Which share of Al replaced by Ga brings the volume per atom of AlF3 (ReO3 type) to 12.4 Å³ within 0.1 Å³? PBEsol runs in GPAW decide it. Only 0, 25, 50, 75 and 100 % are available as settings.

The first setting, 0 %, gives 11.9 Å³. With the first run at an end of the range and its value too low, only one direction is left. Running 50 % gives 13.0 Å³. The last two points, joined by a straight line, give about 23 %. Closest available is 25 %, giving 12.4 Å³. This lies within tolerance. No further runs are needed.

Below is every run from this text, in run order.

```
share replaced (%)  volume per atom (Å³)
0                                   11.9
50                                  13.0
25                                  12.4
```